Adjusting the biaxial strain in the (001) plane until MoGe2 (I4/mmm) has the required in-plane stress

Goal: find the biaxial strain in the (001) plane at which MoGe2 (I4/mmm) has an in-plane stress of -2.825 GPa (±0.400 GPa). All runs used PET-OMat-S in UPET. Runs are only available at -1, -0.5, +0.5 and +1 %.

The first run, at +0.5 %, gives 1.811 GPa. The value is too high, and since more stretching needs more tensile stress, the next run uses -1 %. It gives -3.671 GPa.

The target is bracketed by -1 % and +0.5 %. At -0.5 %, between them, the result is -1.820 GPa. -1 % and -0.5 % sit next to each other and their results straddle -2.825 GPa, but both fall outside the tolerance. The nearer one is -1 %, at -3.671 GPa. A linear estimate between them gives roughly -0.77 %.

The table lists every run from above in the order it was made.

| strain (%) | in-plane stress (GPa) |
|---|---|
| 0.5 | 1.811 |
| -1 | -3.671 |
| -0.5 | -1.820 |